The question is which pressure brings the minimum direct gap of RbAgI2 (P-3m1) to 2.671 eV within 0.020 eV. It is answered by runs with WC in SIESTA 5.4.2. Results can be obtained at 0, 1, 2, 3 and 4 GPa only.

The first run, at 0 GPa, gives 2.340 eV.

At the extreme setting of the first run, the value is too low. This leaves settings on one side only. The search moves to 1 GPa. It gives 2.433 eV.

A straight line through the last two runs reaches the target near 3.6 GPa. The nearest available setting is 4 GPa, which gives 2.663 eV.

This meets the target of 2.671 eV. The search took three runs.